## Finding the strain along [11-20] under uniaxial stress that gives ScAlN2 (P3m1) its wanted minimum optical phonon frequency

For ScAlN2 (P3m1), we search for the strain along [11-20] under uniaxial stress that yields a minimum optical phonon frequency of 201.5 cm⁻¹ within 1.0 cm⁻¹, running PBEsol calculations in VASP. Only the settings -3.6, -2.4, -1.2 and 0 % enter the calculations, so the answer must come from among them.

Starting at 0 %, we find 207.4 cm⁻¹. With the first run at the edge of the range and its value too high, every remaining candidate lies on one side. The search turns to -1.2 % and obtains 201.1 cm⁻¹.

With this result inside the tolerance, the search concludes. An interpolation between the runs locates exactly 201.5 cm⁻¹ near -1.12 %.